An elastic constant C12 of 88 GPa, within 3 GPa, is the target. The 12 candidates are crystals of the NiAs type, and each is calculated individually with PBEsol in Quantum ESPRESSO 7.5.

The candidates are listed below together with their formation energy. Each value is taken from earlier calculations.

```
candidate  formation energy (eV/atom)
PdSb                          -0.4474
AuSn                          -0.2069
TiS                           -1.6116
NbC                           -0.5420
NiSb                          -0.3016
TiN                           -1.8584
AlCu                          -0.0314
AlAg                          -0.0762
CoBi                           0.1970
AlRh                          -0.7290
VP                            -0.9241
PdTe                          -0.3369
```

Among crystals of the NiAs type, a higher formation energy mostly goes with a lower elastic constant C12, as earlier results show. The search uses this to choose the next candidate. VP is calculated first. The result is 108 GPa. The result is above the target. The next candidate, NbC, has a higher formation energy of -0.5420 eV/atom and gives 177 GPa. With NbC, the search moved away from the target despite the rule of thumb. The formation energy is only part of the picture. Since the result is too high, CoBi is chosen next for its higher formation energy of 0.1970 eV/atom. It yields 88 GPa. This crystal is therefore the one that was sought.